Using r2SCAN in VASP 6.6.1, we searched among 14 films that contain titanium for one whose work function is 3.463 eV, allowing a deviation of 0.060 eV, and calculated the candidates one by one. Previous calculations provide the mean nearest-neighbour distance for all candidates, which are summarised in the table that follows.

| candidate | crystal structure | film | mean nearest-neighbour distance (Å) |
|---|---|---|---|
| TiTaRu2(110) | P4/mmm | 4.3 Å | 2.56 |
| ZrTiSi4(001) | C2/m | 7.2 Å | 2.48 |
| TiTaC(11-20) | P3m1 | 7.6 Å | 2.08 |
| TiNiSiGe(100) | Pmn2_1 | 7.7 Å | 2.41 |
| TiTaSi2(11-20) | R-3m | 7.1 Å | 2.50 |
| TiMo3N2(010) | Imm2 | 4.2 Å | 2.08 |
| TiSiGe(100) | Fdd2 | 4.9 Å | 2.35 |
| Ti2WMoC4(010) | C2/m | 7.6 Å | 2.08 |
| ZrTi2N3(100) | C2/m | 13.0 Å | 2.10 |
| TiPdGe(10-10) | P-62m | 13.2 Å | 2.55 |
| TiNi3(0001) | P6_3/mmc | 14.4 Å | 2.46 |
| Ti3MoN2(100) | Imm2 | 4.1 Å | 2.04 |
| TiAl2Co(11-20) | R3m | 7.1 Å | 2.42 |
| Ti2AlCu(110) | Pmmm | 4.6 Å | 2.58 |

Among films that contain titanium, a larger mean nearest-neighbour distance has generally gone together with a larger work function in earlier results, so the search was steered accordingly.

The first candidate was Ti2WMoC4(010), whose work function came out as 4.018 eV. Since the value lay above the target, the next candidate was Ti3MoN2(100), which has a smaller mean nearest-neighbour distance of 2.04 Å, and its calculation returned 3.451 eV. This is the crystal that was sought, so the search ended here after two runs.